At what thickness of a hydrogen-capped film with (110) faces does the minimum direct gap of SnC (zinc blende) come to 2.252 eV, give or take 0.080 eV? This search answers the question with WC calculations run in SIESTA 5.4.2. All calculations start from structures previously relaxed with PBE. Runs are available at 3.6, 5.4, 7.2 and 9 Å and at no other settings.

The first run, at 5.4 Å, gives 2.590 eV. This is too high. With a single run we cannot tell which direction to move, so a second run is made at 3.6 Å. It gives 3.452 eV. Because the last step moved the result away from the target, we go the other way, to 7.2 Å. The result is 2.219 eV. The result is close enough to the target of 2.252 eV, and no further runs are needed.